The aim was to find which of 8 crystals of space group Cm that contain oxygen had a band gap of 1.053 eV, within 0.070 eV. The band gap was calculated for one candidate at a time with PBEsol in GPAW. The formation energy of each candidate was known from earlier calculations and is listed below.

| candidate | formation energy (eV/atom) |
|---|---|
| Ta2BiPTe4O4 | −1.10 |
| ZrTi3SO7 | −2.84 |
| Ta2BiPS4O4 | −1.38 |
| Ta2BiPSe4O4 | −1.29 |
| ZrHfW2N4O4 | −1.74 |
| HfGe5N4O6 | −1.16 |
| Zn2CdO3 | −1.27 |
| Ba2SrTi3O9 | −3.20 |

The search drew on earlier results for crystals of space group Cm that contain oxygen, in which a higher formation energy mostly coincided with a smaller band gap. The first calculation, for ZrTi3SO7, returned 1.820 eV. Since the value exceeded the target, ZrHfW2N4O4 was chosen for its higher formation energy of −1.74 eV/atom. Its result was 1.084 eV. The match was found here, after two runs.